Using GPAW 26.7.0 and PBE+D3(BJ), the Young's modulus is calculated for candidates from a set of 11 elemental crystals, one at a time, until a value within 3.00 GPa of 54.08 GPa is found.

Table: volume per atom of each candidate, taken from earlier calculations.

| candidate | volume per atom (Å³) |
|---|---|
| Ge (Pm-3m) | 19.152 |
| Au (fcc) | 17.500 |
| Te (P3_221) | 31.727 |
| Cu (fcc) | 11.418 |
| Te (Pm-3m) | 31.112 |
| Bi (Pm-3m) | 33.612 |
| Al (fcc) | 15.816 |
| Te (P3_121) | 31.719 |
| S (P3_121) | 23.475 |
| Sb (Pm-3m) | 28.460 |
| As (Cmce) | 21.698 |

In earlier results for elemental crystals, crystals with a larger volume per atom mostly had a lower Young's modulus, and this is used to direct the search.

1. For Ge, the first crystal calculated, the Young's modulus comes out as 66.11 GPa.
2. The value is too high. As, with its larger volume per atom of 21.698 Å³, is calculated next and yields 53.69 GPa.

The result agrees with the target of 54.08 GPa within the tolerance. This crystal is therefore the one sought, found after two runs.